# Locating a desired electron affinity among films with (001) faces

Among 8 films with (001) faces, one with an electron affinity of 3.83 eV, within 0.10 eV, was sought by calculating candidates in sequence with GPAW and PBE.

I list below the band gap of the candidates, as known from earlier calculations.

| candidate | crystal structure | film | band gap (eV) |
|---|---|---|---|
| BaF2(001) | Pnma | 12.0 Å | 5.83 |
| Ge(001) | diamond | 14.4 Å, H-capped | 0.55 |
| ZrO2(001) | I4_1/amd | 8.1 Å | 3.26 |
| LaNbO4(001) | I4_1/a | 11.7 Å | 3.89 |
| SiGeN2O(001) | P2_1 | 9.7 Å | 2.45 |
| Si(001) | Cmcm | 12.8 Å, H-capped | 0.57 |
| NaF(001) | rock salt | 9.4 Å | 5.63 |
| PbS(001) | rock salt | 12.0 Å | 1.33 |

For films with (001) faces, earlier results indicate that the electron affinity is mostly smaller where the band gap is larger. I chose the candidates accordingly.

1. A first calculation for BaF2(001) gave 0.98 eV.
2. With the result too low, a smaller band gap was called for, and Ge(001) (0.55 eV) came next, giving 4.03 eV.
3. From the last two results, a linear estimate pointed to a band gap of about 0.90 eV. Among the remaining candidates, Si(001) was closest, with 0.57 eV, and its result was 3.87 eV.

This crystal is the one that was sought, and the search ended after three runs.